## Screening crystals of three elements for a target density

To find a crystal among 16 crystals of three elements with a density of 6.229 g/cm³ (within 0.300 g/cm³), candidates were calculated one after another at the MACE-MPA-0 level using MACE.

The mean atomic mass of each candidate, which was already known, is listed in the following table.

| candidate | mean atomic mass (u) |
|---|---|
| MgSiAs2 (R-3m) | 50.56 |
| Ti3MoSi4 (Pm) | 43.99 |
| LiCuSn (P6_3/mmc) | 63.07 |
| NiCu2Pt (R3m) | 95.22 |
| Ba2TiTe4 (I4/mmm) | 118.99 |
| TiNbN2 (I4_1/amd) | 42.20 |
| Zr3SiO8 (Cmmm) | 35.81 |
| MgAs2O6 (P-42_1m) | 30.02 |
| Ru2SiO (P-6m2) | 61.56 |
| Sc3AlN4 (P-6m2) | 27.23 |
| Hf6GaPb (Pm-3) | 168.48 |
| Ni3TeO6 (R3) | 39.97 |
| Al3InN4 (Pmmm) | 31.47 |
| Na5InS4 (P2_1/m) | 35.80 |
| Ba3SnO (Pm-3m) | 109.34 |
| Ni6PtSn (P4/mmm) | 83.24 |

In earlier results for crystals of three elements, crystals with a higher mean atomic mass mostly had a higher density as well, which guides the selection here. For the first candidate, Ru2SiO, the calculation gives 8.415 g/cm³. The value lies above the target, and the next candidate, Al3InN4, has a lower mean atomic mass of 31.47 u. It yields 5.380 g/cm³. On a linear estimate from the two most recent results, the target corresponds to a mean atomic mass near 39.89 u. The closest remaining candidate is Ni3TeO6, at 39.97 u. Its result is 6.180 g/cm³. Since this lies within the tolerance, this crystal is the one that was looked for, and three runs were needed in all.